At what pressure is the lattice parameter c of BN (P6_3/mmc) equal to 6.0129 Å, within 0.0400 Å? We answer with rev-vdW-DF2 runs in VASP. The search is restricted to 0, 2, 4 and 8 GPa, since no other settings can be run.

Run 1, at 8 GPa, gives 5.7702 Å. Because pressure usually shortens the lattice parameters, a result that is too low calls for 4 GPa next. It gives 6.0343 Å. This matches 6.0129 Å within the tolerance, which ends the search.